This section looks for a minimum direct gap of 1.16 eV, within 0.06 eV, among 9 crystals of space group R-3m. We compute the minimum direct gap of each candidate separately, with r2SCAN+rVV10 in VASP. Before these calculations, the structures were relaxed with a different method, HSE06+D3. The table below gives the known mean atomic mass of each candidate.

| candidate | mean atomic mass (u) |
|---|---|
| HfSe2 | 112 |
| P2Te2S | 70 |
| As2Te2S | 87 |
| CS14 | 31 |
| Sb2Te3 | 125 |
| Bi2Te2S | 141 |
| Sc2Te2S | 75 |
| GaS | 51 |
| La2Te2S | 113 |

Earlier results for crystals of space group R-3m show that those with a higher mean atomic mass mostly have a smaller minimum direct gap. This guides the choice of candidate.

1. We start with GaS. The calculated minimum direct gap is 2.11 eV.
2. Since the result is too high, As2Te2S comes next. Its mean atomic mass of 87 u is higher. The calculation gives 0.80 eV.
3. The last two results suggest, on a straight line, a mean atomic mass of about 77 u. So Sc2Te2S comes next, with 75 u. It gives 1.12 eV.

This is the crystal that was looked for. The search took three runs.